We have 12 crystals of space group I4/mmm and want one with a c-axis Drude plasma energy of 9.02 eV, allowing 0.20 eV. Calculations with PBEsol in GPAW are made for one candidate at a time. Below is the Fermi velocity of each candidate, taken from earlier calculations.

```
candidate  mean Fermi velocity (×10⁵ m/s)
Nb2CuRu                             4.504
Nb2V                                3.985
CuRuW2                              3.386
LaSi2                               6.451
Hf2Au                               4.928
LaGe2                               6.148
CuPt3                               2.596
Pt2Si                              10.578
LaC2                                7.459
NbMo2                               7.576
LuAg2                               6.666
CuAg3                              12.456
```

Among crystals of space group I4/mmm, a higher Fermi velocity has mostly gone together with a higher c-axis Drude plasma energy in earlier results, and this guides our choice.

Starting with CuRuW2, we obtain 3.78 eV. The result is below the target. We therefore try CuAg3, with a higher Fermi velocity of 12.456 ×10⁵ m/s, and obtain 9.09 eV. That is close enough to the target of 9.02 eV, so this crystal is our answer.